### Finding the share of Ge replaced by Sn at which SiGe3O8 (P2/m) reaches a set lattice parameter b

Question: which share of Ge replaced by Sn gives SiGe3O8 (P2/m) a lattice parameter b of 3.11 Å, within 0.01 Å? It is answered by runs with rigid-ion Morse in LAMMPS. Results can be obtained for 0, 33.3, 66.7 and 100 %, and for no other settings.

A first calculation at 33.3 % yields 2.94 Å. Since the value is too low and a single run gives no direction, a second run follows at 66.7 %, with 3.03 Å. The straight line through the last two points meets the target near 96 %. Next, then, is 100 %, with 3.11 Å. The search therefore ends here, after three runs, with a result close enough to 3.11 Å.